Which of the 14 crystals of four elements has a formation energy of -0.5376 eV/atom? A result within 0.1000 eV/atom is accepted, and the formation energy is obtained for each candidate separately from r2SCAN calculations in GPAW.

Values of mean atomic mass, already available for all candidates, are listed here.

```
candidate           mean atomic mass (u)
Hf2SiSnO8 (I-4m2)                  52.65
CaZr2PbO6 (Pmm2)                   52.57
Cs2NaAgF6 (Fm-3m)                  51.07
Ba3ZrTi2O9 (Amm2)                  49.53
ZnCd2Te2Se (Imm2)                 104.06
Sr2Au3PdGe4 (Ibam)                116.31
HfTaVN3 (P3m1)                     75.40
Ta2Nb3C2N3 (Amm2)                  70.67
LuMgCuAs2 (P3m1)                   82.53
CsCa4AsO3 (P-6m2)                  46.24
Zn3PbSe2S2 (Cmm2)                  78.18
Ba2TiNbO6 (P4/mmm)                 51.14
Cs4Au4I3Br9 (Amm2)                120.97
ZrHf2GeO8 (I-42m)                  54.07
```

Among crystals of four elements, a higher mean atomic mass has mostly been found to go with a higher formation energy. The choice of candidates is guided accordingly. A first calculation is made for Ba2TiNbO6, giving -3.2552 eV/atom. As the result is too low, Sr2Au3PdGe4 is taken next, its mean atomic mass of 116.31 u being higher. The calculation gives -0.5730 eV/atom. The search is concluded here, as this crystal gives the required value.